A crystal with a chosen effective hole mass among crystals of space group R-3c

Candidates from a set of 11 crystals of space group R-3c are calculated one at a time with r2SCAN in VASP 6.6.1, until one shows an effective hole mass of 3.075 mₑ within 0.090 mₑ. We collect the minimum direct gap of the candidates, taken from earlier calculations, in the following table.

```
candidate  minimum direct gap (eV)
LaAlO3                         4.5
SrCO3                          5.5
In2S3                          1.2
AlInO3                         2.8
LiTaO3                         3.8
LaYO3                          4.9
ZnCS3                          1.3
CdCS3                          1.7
CaCO3                          5.8
Mg4PdO6                        2.5
MgCO3                          6.3
```

We rely on earlier results for crystals of space group R-3c, in which a larger minimum direct gap mostly accompanies a larger effective hole mass, to select among the candidates. The search begins with LaAlO3, which yields 1.630 mₑ. To bring the value up, we select MgCO3, whose minimum direct gap of 6.3 eV is larger, and obtain 3.126 mₑ. This crystal therefore matches the target of 3.075 mₑ, and the search stops after two runs.